### Adjusting the strain along [111] under uniaxial stress to reach a wanted mean nearest-neighbour distance in BP (zinc blende)

We want the strain along [111] under uniaxial stress at which BP (zinc blende) has a mean nearest-neighbour distance of 1.9539 Å. A deviation of up to 0.0010 Å is acceptable. The calculations use PBEsol in VASP 6.6.1. The allowed settings are -1.5, -1, -0.5 and 0 %, and no others.

At 0 %, the calculation gives 1.9577 Å.

Physics helps here: stretching a crystal usually moves its atoms apart. The current value is too high. So we move to -0.5 %. Its result is 1.9506 Å. The settings -0.5 % and 0 % are neighbours. The target 1.9539 Å lies between their results. Neither result is within the tolerance, however. The closer of the two is -0.5 %, with 1.9506 Å. A straight line between the two results reaches the target at about -0.27 %.